# The Young's modulus of crystals that contain zinc: a search for a given value

The question was which of 11 crystals that contain zinc had a Young's modulus of 149 GPa, within 5 GPa. The Young's modulus was calculated for one candidate at a time with MACE-MPA-0+D3(BJ) in MACE.

Before the search, the formation energy of every candidate was available from earlier work, and these values were tabulated as follows.

```
candidate	structure	formation energy (eV/atom)
MgZn4Te5	R3m	-0.46
CaZnO2	R3m	-2.22
CaZn3O4	R-3m	-1.87
MgZnI2Br2	Pmm2	-1.24
ZnCdBi4O12	Pm	-1.04
ZnBe3Te3S	R3m	-0.44
ZnSiO3	R3m	-1.85
Mg4Zn3O7	Imm2	-2.34
Zn2CdHgSe3S	Pm	-0.52
Mg3ZnSi2Ge2O12	P1	-2.55
MgZn3Si2Ge2O12	P1	-2.24
```

Among crystals that contain zinc, earlier results had shown that a higher formation energy was mostly accompanied by a lower Young's modulus. I used this to choose the next candidate.

First, ZnCdBi4O12 was calculated, with a result of 102 GPa. Since the result was too low, the next candidate was chosen with a lower formation energy. This was ZnSiO3 (-1.85 eV/atom), which gave 99 GPa. With ZnSiO3, the value moved further from the target, against expectation. This indicated that other factors besides the formation energy played a part, and the search continued. To bring the value up, the search moved to a lower formation energy: Mg3ZnSi2Ge2O12, with -2.55 eV/atom, gave 175 GPa. A straight line through the last two results gave about -2.31 eV/atom for the formation energy at the target. The candidate left closest to this was Mg4Zn3O7, at -2.34 eV/atom, and it gave 238 GPa. The calculation for Mg4Zn3O7 did not follow the rule of thumb and led away from the target, so the formation energy was not the only factor. Further candidates were then tried. Since the result was too high, the next candidate was chosen with a higher formation energy. This was CaZn3O4 (-1.87 eV/atom), which gave 147 GPa. This was the crystal that had been sought, and the search ended there.